Among 14 films that contain oxygen, which one has an electron affinity of 2.3 eV, within 0.1 eV? I find out with WC calculations in SIESTA 5.4.2, one crystal at a time. The crystal structures come from an earlier relaxation with r2SCAN.

For each candidate, the band gap is known from earlier work, and I collect the values in the following table.

```
candidate       crystal structure    film  band gap (eV)
CuPbAsO4(001)                 P-1  15.0 Å            1.6
MgTi2O5(001)                 Cmcm  10.0 Å            2.2
ZrGeO4(001)                I4_1/a  10.5 Å            3.7
ScTaO4(010)                  P2/c  17.0 Å            4.0
LiTaO3(11-20)                 R3c   5.2 Å            3.9
Li2TiO3(010)                 C2/c  12.8 Å            1.9
GaInO3(11-20)                 R3c  10.5 Å            1.4
YAlO3(11-20)                 R-3c  10.5 Å            4.1
Mg4ZnO5(100)                 C2/m  17.2 Å            0.3
LaYO3(10-10)                  R32   3.5 Å            3.7
AlInO3(11-20)                 R3c   5.2 Å            1.6
Al3GaO6(11-20)                R-3   9.8 Å            3.4
MgZnO2(010)                Pmc2_1   5.6 Å            2.3
SiO2(001)                    C2/c   3.4 Å            4.9
```

I choose the candidates using a trend from earlier results: among films that contain oxygen, the electron affinity is mostly smaller where the band gap is larger.

The first candidate is Li2TiO3(010), and its electron affinity comes out as 4.4 eV. Too high. The next candidate should have a larger band gap, so I pick YAlO3(11-20) (4.1 eV), which gives 2.3 eV. This is the crystal I was looking for, so the search ends after two runs.